Finding the biaxial strain in the (11-20) plane that gives SiGe5 (P3m1) a chosen maximum zone-centre phonon frequency without LO shift

The aim here is to find the biaxial strain in the (11-20) plane at which the maximum zone-centre phonon frequency without LO shift of SiGe5 (P3m1) reaches 315.5 cm⁻¹, to within 0.8 cm⁻¹. This was done with calculations using GFN1-xTB in tblite 0.8.0. Only a fixed set of settings was available for the calculations, namely 0, +0.75, +1.5 and +2.25 %, so the answer has to be one of these.

I started at +0.75 %, which gives 313.4 cm⁻¹. This is too low, and one run does not show which way to go, so a second run was made at +2.25 %. It gives 303.6 cm⁻¹. The last step went the wrong way, so the next run was on the other side, at 0 %. It gives 317.4 cm⁻¹. No setting gave a result within the tolerance. The target of 315.5 cm⁻¹ lies between the results for 0 % and +0.75 %, which are neighbouring settings, but neither is close enough. The nearer of the two is 0 %, with 317.4 cm⁻¹, and a straight line between the two results reaches the target at about +0.36 %.

The runs are set out below in the order they were done.

```
strain (%)  max. phonon at Γ, no LO shift (cm⁻¹)
0.75                                       313.4
2.25                                       303.6
0                                          317.4
```